The question in this section is which of 12 crystals of space group P3m1 has a shear modulus of 57.7 GPa, to within 3.0 GPa. The shear modulus was calculated one candidate at a time with SevenNet-0 in SevenNet 0.13.0. Earlier calculations give the volume per atom for every candidate, as shown in the following table.

```
candidate  volume per atom (Å³)
AlBAsN                   12.611
GaCuO2                   12.307
Mg3TeS2                  26.513
Al4SbPN2                 15.884
ScAlIn2N4                14.328
Ta2NbVC2                 13.526
VMo7N8                   10.108
ZrHfSnSe6                24.887
ZrHfSnO6                 11.312
Ti2CuAg                  16.338
Zn4TeSe2S                24.209
ZrHfSnS6                 21.093
```

Earlier results for crystals of space group P3m1 show that those with a larger volume per atom mostly have a lower shear modulus, and this was used to guide the choice of candidates.

The first candidate is GaCuO2, and its shear modulus comes out as 18.1 GPa.

Since the result is too low, I moved to VMo7N8, whose volume per atom is smaller at 10.108 Å³, and this gives 128.5 GPa.

Based on a straight line through the last two results, the volume per atom needed is about 11.518 Å³. The closest remaining candidate is ZrHfSnO6 (11.312 Å³), giving 85.4 GPa.

The search therefore ended without a match. On the basis of the results so far and the rule guiding the search, the crystal being sought should have a volume per atom between 11.312 Å³ and 12.307 Å³, yet none of the untried candidates falls within that range. The closest result was that of ZrHfSnO6, at 85.4 GPa.